Which of 11 crystals of space group P6/mmm has a transverse speed of sound of 2.10 km/s, within 0.05 km/s? The transverse speed of sound is calculated with SevenNet-0 in SevenNet, one candidate at a time. Earlier calculations provide the volume per atom of each candidate, as listed below.

| candidate | volume per atom (Å³) |
|---|---|
| YbPd5 | 18.2 |
| NbFe6Si6 | 11.8 |
| TaCo6Ge6 | 13.1 |
| CrB2 | 7.7 |
| TaB2 | 9.3 |
| ThNi2H2 | 11.4 |
| ThCo2H2 | 11.7 |
| ScTi6Sn6 | 20.9 |
| MgB2 | 9.6 |
| MoB2 | 8.9 |
| CdFe | 18.7 |

Among crystals of space group P6/mmm, previous calculations indicate that a larger volume per atom usually goes with a lower transverse speed of sound. This trend informs which candidate to examine next.

The first calculation, for ScTi6Sn6, yields 1.95 km/s. The last result lies below the target, which points to a crystal with a smaller volume per atom. CdFe, at 18.7 Å³, produces 1.69 km/s. The result for CdFe moved away from the target, against the rule of thumb, so the volume per atom is evidently not all that counts. The search continues. With the value below the target, YbPd5 is chosen for its smaller volume per atom of 18.2 Å³. Its result is 1.98 km/s. With the value below the target, TaCo6Ge6 is chosen for its smaller volume per atom of 13.1 Å³. Its result is 2.10 km/s. With this value close to 2.10 km/s, the search has found its crystal after four runs.